The band gap of Ga4As3P (P3m1) as a function of pressure

At which pressure does the band gap of Ga4As3P (P3m1) reach 0.560 eV, within 0.020 eV? We answer this with PBE calculations in VASP. The choice of settings is limited to 0, 1.5, 3, 4.5 and 6 GPa.

We start at 0 GPa and obtain 0.423 eV. The first result, taken at an end of the range, was too low. This leaves only one direction open. Running with 3 GPa gives 0.683 eV. Fitting a straight line to the last two results puts the target near 1.6 GPa. The run at 1.5 GPa, the nearest setting, gives 0.572 eV. The result lies within the tolerance, and the target of 0.560 eV is met after three runs.